Among 12 films that contain scandium, find one with a band gap of 0.464 eV (tolerance 0.070 eV). Calculations: PBE in VASP, one candidate per run. The mean nearest-neighbour distance of every candidate is already known from previous calculations:

| candidate | crystal structure | film | mean nearest-neighbour distance (Å) |
|---|---|---|---|
| Sc5AlN6(100) | C2/m | 14.1 Å | 2.135 |
| ScZn3(0001) | P6_3/mmc | 8.8 Å | 2.730 |
| Sc2AlN3(001) | Immm | 18.5 Å | 2.109 |
| Sc2GeTe3Se(100) | Imm2 | 8.7 Å | 2.708 |
| ScAl2GaO6(0001) | – | 9 Å, Sc at the surface | 1.893 |
| ScGaN2(010) | Pmmn | 6.7 Å | 2.157 |
| ScAl2GaN4(110) | P4mm | 10.7 Å | 2.024 |
| LaScPt6(111) | – | 9 Å, La at the surface | 2.807 |
| ScCuTe2(11-20) | P3m1 | 6.4 Å | 2.655 |
| Y2Sc3N5(010) | Immm | 7.0 Å | 2.271 |
| ScPt3(111) | Cu3Au type | 4.6 Å | 2.765 |
| Sc3Al2N5(010) | Immm | 8.9 Å | 2.115 |

Earlier results for films that contain scandium show that a larger mean nearest-neighbour distance mostly goes with a smaller band gap, which guides the choice here. The first candidate is ScZn3(0001), with a band gap of 0.000 eV. Fell short. Next, ScCuTe2(11-20), whose mean nearest-neighbour distance is smaller at 2.655 Å, gives 0.500 eV. ScCuTe2(11-20) meets the target with 0.500 eV, against 0.464 eV, after two runs.